We search 14 crystals of space group P4/nmm for a Debye temperature of 259 K, allowing 10 K either way. One candidate at a time, the Debye temperature is calculated with PET-OMat-S in UPET.

Here are the values of mean nearest-neighbour distance for the candidates, known from earlier calculations.

| candidate | mean nearest-neighbour distance (Å) |
|---|---|
| ZrHfN2 | 2.25 |
| NaCuS | 2.59 |
| Nb2Cu3 | 2.61 |
| HfWO4 | 2.19 |
| LaPdSb2 | 3.00 |
| GaIrRe6 | 2.67 |
| Cu3Mo2 | 2.58 |
| TaSN | 2.29 |
| SrAg2As2 | 2.79 |
| LiMnAs | 2.51 |
| NbSiAs | 2.63 |
| NaMnAs | 2.63 |
| KMnAs | 2.77 |
| ThInTe | 3.16 |

We can use what earlier results tell us about crystals of space group P4/nmm. In these, the ones with a larger mean nearest-neighbour distance mostly have a lower Debye temperature, and this steers the search.

Our first calculation is for NaMnAs, with a result of 305 K.

The result is above the target. We therefore move to a larger mean nearest-neighbour distance and try SrAg2As2 (2.79 Å), which gives 193 K.

From a straight line through the previous two results, the target should sit at a mean nearest-neighbour distance near 2.70 Å. The best match left is GaIrRe6, whose mean nearest-neighbour distance is 2.67 Å, and it gives 299 K.

Joining the last two results with a straight line points to a mean nearest-neighbour distance of about 2.72 Å. Among the remaining crystals, KMnAs is closest with 2.77 Å. It yields 200 K.

At this point the search has run out of candidates. Based on what we have computed and on the rule we followed, a crystal with a mean nearest-neighbour distance between 2.67 Å and 2.77 Å is what we need, yet no untried candidate has one. Of everything computed in four runs, GaIrRe6 came closest with 299 K.